A search among crystals that contain calcium for a wanted value of formation energy

To find a formation energy of −0.68 eV/atom, within 0.10 eV/atom, among 11 crystals that contain calcium, I ran PBE calculations in CP2K 2026.2 for one candidate after another.

From earlier calculations, the volume per atom is already available for all candidates:

| candidate | volume per atom (Å³) |
|---|---|
| SrCaF4 (P4/mmm) | 15.452 |
| Ca2TaBiO6 (P2_1/c) | 14.433 |
| CaPd2Ge2 (I4/mmm) | 19.659 |
| CaSn (Cmcm) | 30.947 |
| Ca2HfSnO6 (Fm-3m) | 13.620 |
| CaZrS3 (R32) | 24.189 |
| K2Ba3Sr2Ca (R3m) | 60.452 |
| CaRuSO2 (P4/mmm) | 15.194 |
| Ca2ZrTiO6 (I4/m) | 12.531 |
| CaSc2Sn2 (P4mm) | 35.491 |
| CaZn2SbP (P3m1) | 22.882 |

Among crystals that contain calcium, a larger volume per atom has generally gone together with a higher formation energy in earlier results. The selection here is guided accordingly.

The first candidate is K2Ba3Sr2Ca, with a calculated formation energy of 0.12 eV/atom. Since the result is above the target, I chose a crystal with a smaller volume per atom, namely CaSc2Sn2 (35.491 Å³), which gave −0.28 eV/atom. That is too high, so the next candidate should have a smaller volume per atom: CaSn, at 30.947 Å³. It gave −0.62 eV/atom. The result agrees with −0.68 eV/atom, which identifies this crystal as the one sought.